### Matching a wanted minimum direct gap for Al3Ga3SbAs5 (Cm) by adjusting the biaxial strain in the (001) plane

We want the biaxial strain in the (001) plane at which Al3Ga3SbAs5 (Cm) has a minimum direct gap of 0.88 eV, to within 0.01 eV. The runs use r2SCAN in VASP 6.6.1. The available settings are -1, 0, +1 and +2 %. There are no runs at any other setting.

First run, at 0 %: 0.92 eV. Too high, and one run alone gives no direction. At -1 % the result is 0.96 eV.

A straight line through the last two runs reaches the target at about +1.0 %. The nearest available setting is +1 %, which gives 0.86 eV. So the target of 0.88 eV is bracketed by the neighbours 0 % and +1 %, yet both fall outside the tolerance. That ends the search with no setting found. +1 % is closest, giving 0.86 eV. On a straight line between the two, the target would sit at about +0.7 %.